At what biaxial strain in its plane does the film height of ZrS2 (single layer) come to 2.850 Å, within 0.007 Å? Calculations with LDA in SIESTA provide the answer. Only a fixed set of settings could be run, namely -1, 0, +1 and +2 %.

I began at +1 %, which gave 2.865 Å.

The result lay above the target, and with only one run the direction was unclear. A run at 0 % gave 2.899 Å.

The last step went the wrong way, so I moved to +2 %, on the other side, which gave 2.830 Å.

This search found no suitable setting. For the neighbouring settings +1 % and +2 %, the results lie on either side of 2.850 Å, each outside the tolerance. I take +1 %, at 2.865 Å, as the closest, and linear interpolation suggests about +1.4 %.